**Tuning the minimum direct gap of AgCl (rock salt) by changing the pressure**

The task: find the pressure at which AgCl (rock salt) has a minimum direct gap of 3.620 eV, give or take 0.010 eV. Calculations with r2SCAN, run in VASP 6.6.1, will answer it. In this tutorial, the only settings we can run are 0, 1, 2 and 4 GPa.

At 1 GPa, the first run comes out at 3.594 eV.

This value is below the target, and one point alone does not show the direction to move. A second run at 2 GPa gives 3.656 eV.

No setting gives a result within the tolerance. The two neighbours 1 GPa and 2 GPa have results on either side of the target of 3.620 eV, and 1 GPa is the closer of them with 3.594 eV. A straight line between the two results would meet the target at about 1.4 GPa.